## Which biaxial strain in its plane gives HfMoS4 (single layer) the mean nearest-neighbour distance we want

I search for the biaxial strain in its plane that gives HfMoS4 (single layer) a mean nearest-neighbour distance of 2.4698 Å, within 0.0008 Å. The runs use rev-vdW-DF2 in VASP. The available runs cover 0, +0.75, +1.5 and +2.25 %, with nothing in between.

I start at 0 % and get 2.4531 Å. So far the value comes out too low. I choose +0.75 % next because stretching a crystal usually moves its atoms apart, and it gives 2.4583 Å.

A straight line through the last two results points to about +2.41 %. I run +2.25 %, the closest setting available, and it gives 2.4695 Å. This lies within the tolerance, so I stop the search.